The band gap of Al6SbAs3P2 (Cm) should come to 0.8 eV (tolerance 0.1 eV). The share of Al replaced by In is varied, and each setting is calculated with r2SCAN in VASP. Runs can be done only at 0, 16.7, 66.7, 83.3 and 100 %.

Run 1, at 83.3 %, yields 0.5 eV. With the value below target, the next run goes to 100 % to see the trend. It gives 0.2 eV. Straight-line estimate: 67 %. The run at 66.7 %, nearest to it, yields 0.8 eV. Target reached, and the search ends after three runs.